Question: what pressure gives Li2O (antifluorite) a band gap of 9.28 eV, within 0.02 eV? Runs at several settings with GLLB-SC in GPAW answer it. The crystal structures were relaxed beforehand with r2SCAN, a different method from the one used for these values. The calculations are limited to 0, 4, 8, 12 and 16 GPa, and no other settings are possible.

The first run, at 16 GPa, gives 9.50 eV. Next run: 8 GPa, which gives 9.39 eV. It was chosen because the first run used a setting at one end of the range and gave too high a value, so all remaining candidates lie on one side.

The linear estimate from the last two runs is about 0.0 GPa. The nearest setting that can be used is 0 GPa. It gives 9.25 eV. Between 0 GPa and 8 GPa the value passes the target, so the next setting is 4 GPa. The result is 9.33 eV. Settings 0 GPa and 4 GPa are neighbours, and their results bracket 9.28 eV. Neither is close enough. The nearest result comes from 0 GPa (9.25 eV). Linear interpolation puts the target near 1.5 GPa.